Search for the strain along [1-100] under uniaxial stress that gives TaNbCo6 (P-6m2) the wanted density

Calculations with PBEsol (VASP) were used to establish which strain along [1-100] under uniaxial stress brings the density of TaNbCo6 (P-6m2) to 11.192 g/cm³, with a tolerance of 0.009 g/cm³. Runs are restricted to 0, +1.2, +2.4 and +3.6 %.

Starting at 0 %, the calculation yields 11.312 g/cm³. Because stretching a crystal usually lowers its density, a result that is too high points to +2.4 % as the next setting. That run gives 11.190 g/cm³. With this value inside the tolerance, the search is complete.